Target: a lattice parameter c of 5.26 Å for GaN (wurtzite), within 0.03 Å, reached by adjusting the share of Ga replaced by In. Method: r2SCAN, in the unnamed plane-wave code. Within this protocol, a run can be made at each of 0, 12.5, 50, 75 and 100 %, and at no setting outside this list.

At 50 %, the starting point, the calculation gives 5.45 Å. Since the result is too high and the direction of change is not yet known, a second setting, 12.5 %, is tested. It gives 5.25 Å. That is within the tolerance, and no further run is needed. An exact value of 5.26 Å would, by interpolation, lie at about 14.4 %.